**Finding a crystal with a given elastic constant C12 among crystals of four elements**

Which of 10 crystals of four elements has an elastic constant C12 of 111 GPa, within 4 GPa? We calculated the elastic constant C12 with PBE in the unnamed code, one candidate at a time.

For each candidate, the volume per atom is known from earlier calculations, as shown in the following table.

| candidate | volume per atom (Å³) |
|---|---|
| ZrZnAgC2 (I-4m2) | 19.15 |
| Al2GaIn2P5 (R3m) | 23.01 |
| YScAlN3 (P3m1) | 11.55 |
| Zn2Cd4TeS5 (P3m1) | 25.56 |
| Cd3Hg2Se2S3 (R3m) | 27.82 |
| BaHfAl2O6 (P4/mmm) | 10.69 |
| La2Si3N4O3 (P-42_1m) | 13.19 |
| ScNbInC (P6_3mc) | 16.98 |
| GeSnTeSe (R3m) | 28.38 |
| K2RuMoO6 (P4/mmm) | 12.15 |

We guided the choice by a trend seen in earlier results for crystals of four elements. Those with a larger volume per atom mostly show a lower elastic constant C12. The first calculation, for BaHfAl2O6, gives 162 GPa. The value is too high. The next candidate, ZrZnAgC2, has a larger volume per atom of 19.15 Å³ and gives 101 GPa. A linear estimate places the target near a volume per atom of 17.76 Å³. The closest remaining candidate is ScNbInC, with 16.98 Å³, which gives 65 GPa. The result for ScNbInC runs against the expected trend. So the volume per atom does not fully determine the outcome. To raise the result, we chose YScAlN3, whose volume per atom is smaller (11.55 Å³). This gives 127 GPa. A straight line through the last two results puts the target at a volume per atom of about 12.95 Å³. Of the remaining candidates, La2Si3N4O3 comes nearest (13.19 Å³). It gives 111 GPa. The target is met by La2Si3N4O3, at 111 GPa.